A survey of crystals of space group P6_3/mmc in search of a wanted maximum atomic spin moment

The task is to pick, from 10 crystals of space group P6_3/mmc, a crystal with a maximum atomic spin moment of 4.52 μB within 0.20 μB. We calculate the maximum atomic spin moment with PBE+U in VASP, one candidate at a time. We begin from the volume per atom of each candidate, known from earlier calculations and shown in the table below.

```
candidate	volume per atom (Å³)
Rb3FeCo2F9	15.5
Gd3Ag2As3	23.2
Cs3FeCo2F9	16.7
MnZn4InO7	12.4
K3FeCo2F9	14.9
Sr3Cr2WO9	12.9
InFeHg4O7	15.8
GaInCo4O7	12.2
Ba2SrMn3O9	12.5
Eu3BePd8	19.1
```

The choice is guided by a trend seen in earlier results for crystals of space group P6_3/mmc: a larger volume per atom mostly comes with a larger maximum atomic spin moment.

1. Starting with Gd3Ag2As3, we obtain 6.92 μB.
2. The value lies above the target, so the next candidate should have a smaller volume per atom. We choose Eu3BePd8 (19.1 Å³) and obtain 6.74 μB.
3. Being above the target, this points to a smaller volume per atom, so we try Sr3Cr2WO9 at 12.9 Å³. It yields 2.85 μB.
4. Following a straight line through the previous two results leads to a volume per atom of about 15.6 Å³, so the next candidate is Rb3FeCo2F9, at 15.5 Å³. It gives 3.80 μB.
5. From a linear estimate based on the last two candidates, a volume per atom of about 17.5 Å³ should meet the target. The nearest remaining crystal is Cs3FeCo2F9, with 16.7 Å³, and its result is 3.81 μB.

Here the search comes to an end without success. According to the guiding rule and the values computed so far, the wanted crystal should have a volume per atom from 16.7 Å³ to 19.1 Å³, but no untried candidate lies in that range. The nearest result was that of Cs3FeCo2F9, 3.81 μB.